# Finding the strain along [1-100] under uniaxial stress that gives HfSe2 (CdI2 type) the density I want

The question is at which strain along [1-100] under uniaxial stress the density of HfSe2 (CdI2 type) reaches 7.596 g/cm³, within 0.008 g/cm³, and vdW-DF3-opt1 calculations in Quantum ESPRESSO are used to find it. The calculations can only be done at -1.6, -0.8, 0, +0.8 and +1.6 %, not at values in between.

A first calculation at −0.8 % comes out at 7.640 g/cm³.

Because stretching a crystal usually lowers its density, a result that is too high points toward 0 %. Running that setting gives 7.600 g/cm³.

That is within the tolerance of the target, so the search stops here.